# Search among antimony-doped crystals that contain silicon for a target change in volume per atom

From 11 antimony-doped crystals that contain silicon, a crystal with a change in volume per atom of 1.66 %, within 0.09 %, is to be found. Candidates are calculated singly with HSE06 in the unnamed code. The distance to the site's neighbours of each candidate is known from earlier calculations and is listed below.

```
candidate    crystal structure                      defect  mean distance to neighbours (Å)
MgCu2SiS4               Pmn2_1  Sb-doped, cell of 32 atoms                             2.49
HfSi2                     Cmcm  Sb-doped, cell of 30 atoms                             2.79
Cr3Si                    Pm-3n  Sb-doped, cell of 32 atoms                             2.68
Ti5Si3                P6_3/mcm  Sb-doped, cell of 48 atoms                             2.79
Nb3Si                    Pm-3n  Sb-doped, cell of 32 atoms                             2.93
TiSi                      Pnma  Sb-doped, cell of 32 atoms                             2.76
Hf3Si2                  P4/mbm  Sb-doped, cell of 30 atoms                             2.84
Zr3Ti3SiGe2              P-62m  Sb-doped, cell of 54 atoms                             2.87
Y5Si3                 P6_3/mcm  Sb-doped, cell of 32 atoms                             3.27
WSi2                    I4/mmm  Sb-doped, cell of 48 atoms                             2.76
Nb5Si3                P6_3/mcm  Sb-doped, cell of 32 atoms                             2.88
```

The choice is guided by a trend seen in earlier results for antimony-doped crystals that contain silicon: as the distance to the site's neighbours rises, the change in volume per atom mostly falls.

First, Sb-doped MgCu2SiS4 is calculated. Its change in volume per atom is 3.26 %.

Too high. A larger distance to the site's neighbours is chosen next, that of Sb-doped Hf3Si2 (2.84 Å), which yields 1.65 %.

The crystal sought is thus identified after two runs.